Candidates for a target substitution energy among phosphorus-doped crystals

The task is to find which of 13 phosphorus-doped crystals has a substitution energy of 7.91 eV, within 0.20 eV. Single-candidate runs with PBEsol in VASP 6.6.1 are used.

Table: change in volume per atom of the candidates, from earlier calculations.

| candidate | crystal structure | defect | change in volume (%) |
|---|---|---|---|
| PtS | P4_2/mmc | P-doped, +1.5% biaxial strain in the (001) plane, cell of 32 atoms | 0.40 |
| Zr3GeO8 | I-42m | P-doped, cell of 24 atoms | 8.43 |
| Hf2SN2 | P6_3/mmc | P-doped, cell of 30 atoms | 0.20 |
| Si7Ge | R3m | P-doped, cell of 32 atoms | −1.15 |
| HfTa2C3 | I4/mmm | P-doped, cell of 30 atoms | 2.90 |
| PdTe2 | CdI2 type | P-doped, cell of 27 atoms | −1.25 |
| Cd2TeSe | P3m1 | P-doped, cell of 36 atoms | −2.01 |
| Na4CaCS | P-6m2 | P-doped, cell of 28 atoms | 0.75 |
| TaSiC2 | P6_3mc | P-doped, cell of 32 atoms | 2.85 |
| Si4GeC3 | Amm2 | P-doped, cell of 32 atoms | −1.23 |
| HfZn2O4 | spinel | P-doped, cell of 28 atoms | 3.27 |
| Mg8SiGe3 | Pm-3m | P-doped, cell of 24 atoms | −1.44 |
| MoCS | Cmc2_1 | P-doped, cell of 36 atoms | −0.01 |

In earlier results for phosphorus-doped crystals, change in volume per atom and substitution energy mostly rise together, with a larger change in volume per atom corresponding to a higher substitution energy. Candidates are chosen accordingly.

1. Starting with P-doped Cd2TeSe gives 1.33 eV.
2. This is too low, so a crystal with a larger change in volume per atom is next: P-doped HfZn2O4, with a change in volume per atom of 3.27 %. It gives 5.52 eV.
3. The value is below the target. The next candidate, P-doped Zr3GeO8, has a larger change in volume per atom (8.43 %) and gives 7.88 eV.

This crystal satisfies the tolerance for the target value 7.91 eV, which ends the search after three runs.